Out of 13 crystals of space group P-3m1 that contain carbon, we look for a crystal whose density comes to 5.37 g/cm³, allowing 0.40 g/cm³. Its density is computed candidate by candidate with PBE in CP2K 2026.2.

Below, the candidates are listed together with their mean atomic mass, which is already known.

```
candidate,mean atomic mass (u)
Sc3C2Cl,32.39
HfTa2C3,96.07
Hf2TaC2N,95.99
TaCrWC,107.20
Ta2Nb4C3,85.51
Hf4Al2CN,99.24
Hf3CN2,95.92
TiAlWC,67.67
Sc3C2I,47.63
ZrHf2C2N,81.04
Lu3C2I,112.64
Zr2Nb4C3,65.57
Ti4Al2CN,33.93
```

Since earlier results for crystals of space group P-3m1 that contain carbon show that a higher mean atomic mass mostly goes with a higher density, the mean atomic mass of each candidate serves as a guide in choosing which one to try.

Our first calculation is for ZrHf2C2N, and it returns a density of 10.91 g/cm³. Being above the target, the result points toward a lower mean atomic mass, so we calculate Ti4Al2CN (33.93 u) and find 4.14 g/cm³. From the last two points, a straight line reaches the target at a mean atomic mass of about 42.49 u. We therefore calculate Sc3C2I, whose mean atomic mass of 47.63 u is closest, and obtain 4.62 g/cm³. A straight line through the last two results puts the target at a mean atomic mass of about 69.04 u. Of the candidates left, TiAlWC comes nearest, at 67.67 u, and it gives 8.31 g/cm³. That result is too high, so a crystal with a lower mean atomic mass comes next: Zr2Nb4C3, whose mean atomic mass is 65.57 u. It gives 7.23 g/cm³. At this point the search comes to an end without finding the crystal it was after. Both the guiding rule and the earlier results indicate a mean atomic mass between 47.63 u and 65.57 u, but among the candidates not yet tried there is none whose mean atomic mass lies between these bounds. The closest of the computed values was that of Sc3C2I, namely 4.62 g/cm³.